We seek the biaxial strain in the (001) plane at which the mean nearest-neighbour distance of ZrSi (Pnma) comes to 2.5326 Å, within 0.0040 Å. Each run is a calculation with PBEsol in the unnamed code. Calculations can be run only at the settings -3, -1.5, 0, +1.5 and +3 %.

We begin at 0 %. The result is 2.5873 Å. The value so far is too high. It is known that stretching a crystal usually moves its atoms apart. The next setting is therefore −1.5 %, on the side this points to. It gives 2.5589 Å.

The last two runs define a straight line. It meets the target at roughly −2.9 %, so the next run is at −3 %. The value is 2.5308 Å. The tolerance is satisfied. The search therefore ends.

The table below lists all runs described above in the order in which they were made.

| strain (%) | mean nearest-neighbour distance (Å) |
|---|---|
| 0 | 2.5873 |
| −1.5 | 2.5589 |
| −3 | 2.5308 |